Among 13 crystals that contain cobalt, we searched for one with a volume per atom of 11.0 Å³, within 0.2 Å³, calculating one candidate at a time with the unnamed code at the PBEsol level.

The mean atomic mass of each candidate, which was already known, is listed in the following table.

| candidate | mean atomic mass (u) |
|---|---|
| Co5Ge7 (I4mm) | 66.9 |
| CoGe3 (Cu3Au type) | 69.2 |
| CoO (wurtzite) | 37.5 |
| CoSn2 (I4/mcm) | 98.8 |
| CoP2 (P2_1/c) | 40.3 |
| NbCo2 (cubic Laves) | 70.3 |
| YCo5 (P6/mmm) | 63.9 |
| CoP (Pnma) | 45.0 |
| CoW3 (P4mm) | 152.6 |
| CoSi2 (I4/mcm) | 38.4 |
| YCo2 (cubic Laves) | 68.9 |
| SrCoO3 (cubic perovskite) | 38.9 |
| CoSn (P6/mmm) | 88.8 |

Among crystals that contain cobalt, a higher mean atomic mass has mostly gone with a larger volume per atom in earlier results, and the choice of candidates is guided by this. The first candidate is NbCo2, with a calculated volume per atom of 12.2 Å³. Being too high, this led us to a candidate with a lower mean atomic mass, namely CoP (45.0 u), for which the calculation gives 11.1 Å³. As this value agrees with 11.0 Å³ within the tolerance, this is the crystal sought, and the search ends here.